### Which strain along [111] under uniaxial stress gives BP (zinc blende) the density I want

To find the strain along [111] under uniaxial stress at which the density of BP (zinc blende) comes to 3.01 g/cm³, give or take 0.01 g/cm³, I did a series of PET-OMat-S runs in UPET. I have -2.4, -1.2, 0, +1.2 and +2.4 % to choose from when setting up runs, and nothing in between.

First run: 0 %, result 2.95 g/cm³.

The result so far is too low. Since stretching a crystal usually lowers its density, I moved to -2.4 %, which gives 3.01 g/cm³.

This meets the target of 3.01 g/cm³ within the tolerance, and I stopped after two runs.